Searching among sheets that contain indium for a prescribed band gap

Using PBEsol in the unnamed code, we calculate the band gap of 10 sheets that contain indium in sequence until one reaches 1.439 eV within 0.080 eV.

The candidates and their mean nearest-neighbour distance, as obtained in earlier calculations, are:

| candidate | mean nearest-neighbour distance (Å) |
|---|---|
| InBiSb2Te6 | 2.980 |
| Al4In2TeSe3S2 | 2.428 |
| ScInTe3 | 2.865 |
| InTe | 2.802 |
| In2SnTe4 | 2.954 |
| Al5InTeSe3S2 | 2.423 |
| ScInSe3 | 2.656 |
| InBiS3 | 2.656 |
| ScInS3 | 2.530 |
| InClO | 2.272 |

Prior data on sheets that contain indium link a larger mean nearest-neighbour distance with a smaller band gap in most cases. This relation directs the search.

The search begins with ScInTe3. Its calculated band gap is 0.152 eV. The value is too low. Next comes ScInS3, with a smaller mean nearest-neighbour distance of 2.530 Å, giving 2.014 eV. Since the value lies above the target, we choose InBiS3, a crystal with a larger mean nearest-neighbour distance (2.656 Å). It returns 1.424 eV. After three runs, this crystal is identified as the one sought.